## Tuning the volume per atom of Ba2TiVS6 (P-3m1) through the biaxial strain in the (11-20) plane

I looked for the biaxial strain in the (11-20) plane at which Ba2TiVS6 (P-3m1) has a volume per atom of 20.629 Å³, within 0.040 Å³. The runs used LDA in Quantum ESPRESSO 7.5. The calculations can only be done at -1.5, -0.75, 0, +0.75 and +1.5 %, so those are the values to pick from.

The starting point was +1.5 %, which gave 21.034 Å³. The value so far is too high. We know that stretching a crystal usually gives it more volume. So I tried 0 % next. It gives 20.619 Å³. This lies within the tolerance of the target. The search took two runs.